Among 14 crystals that contain magnesium, one with a volume per atom of 14.0 Å³ is sought, within 0.5 Å³. The volume per atom comes from PBE+U runs in VASP, one candidate after the other.

For every candidate the mean atomic mass is known in advance:

| candidate | mean atomic mass (u) |
|---|---|
| Eu4MgPt (F-43m) | 137.9 |
| MgZnCrO4 (P4_322) | 29.4 |
| Mg4MnNi3O8 (R-3m) | 28.5 |
| MgFeAgF6 (P321) | 33.6 |
| CsMgF3 (cubic perovskite) | 42.8 |
| MgV4CoO8 (Cm) | 29.6 |
| GdMgAl2 (Pnma) | 58.9 |
| Ba2Mg2NiF10 (C2/m) | 38.1 |
| MgNiAgF6 (P-31c) | 33.9 |
| MgCr4FeO8 (Imm2) | 29.7 |
| Ca3MgCrO6 (C2/c) | 26.6 |
| Mg4Co6O13 (Fmm2) | 28.6 |
| Mg3VB2O8 (Pmc2_1) | 19.5 |
| Mg2ZnFe9O16 (C222) | 31.2 |

Among crystals that contain magnesium, a higher mean atomic mass has mostly gone with a larger volume per atom in earlier results. The choice follows this trend. The search starts with MgCr4FeO8, which gives 11.0 Å³. Below the target. CsMgF3 has a higher mean atomic mass, 42.8 u, and gives 15.3 Å³. The last two results, joined by a straight line, reach the target at a mean atomic mass of about 38.8 u. Of those left, Ba2Mg2NiF10 (38.1 u) is closest. It gives 13.8 Å³. That matches 14.0 Å³ within the tolerance. The search stops after three runs.